Biaxial strain in the (001) plane required for a target mean nearest-neighbour distance in MgO (rock salt)

A target mean nearest-neighbour distance of 2.0988 Å, with a tolerance of 0.0020 Å, is set for MgO (rock salt). The required biaxial strain in the (001) plane is located by calculations with CHGNet 0.3.0 in the chgnet package. Runs are restricted to 0, +1, +2 and +3 %.

At 0 %, a value of 2.1284 Å is obtained in the first run. The first run was made at one end of the available settings, and its value was too high. Only settings on one side remain, so +1 % was run next. It gave 2.1123 Å. A linear estimate from the last two runs places the target at about +1.8 %. The run is made at +2 %, the nearest available setting, and gives 2.0996 Å. The target of 2.0988 Å is thereby met within the tolerance. No further runs are needed.